### How the biaxial strain in the (010) plane can be chosen to give Al3Ni2Cu3 (C2/m) a set density

We now ask at which biaxial strain in the (010) plane the density of Al3Ni2Cu3 (C2/m) reaches 6.50 g/cm³, to within 0.02 g/cm³, and we answer this with calculations using PET-OMAD-S in UPET. The calculations, however, can be carried out only at -1.5, 0, +1.5 and +3 %, so any answer has to come from among these settings.

We begin at 0 %, where the calculation yields 6.61 g/cm³.

We know that stretching a crystal usually lowers its density. With the current value too high, this points us toward +3 %, and the run there gives 6.37 g/cm³.

By a linear estimate from the last two runs, the target should lie at about +1.4 %. The run at +1.5 %, the nearest setting available, gives 6.49 g/cm³.

Since this is within the tolerance of the target, the search ends at this point.

For reference, the runs discussed above are gathered in the following table in the order in which they were made.

| strain (%) | density (g/cm³) |
|---|---|
| 0 | 6.61 |
| 3 | 6.37 |
| 1.5 | 6.49 |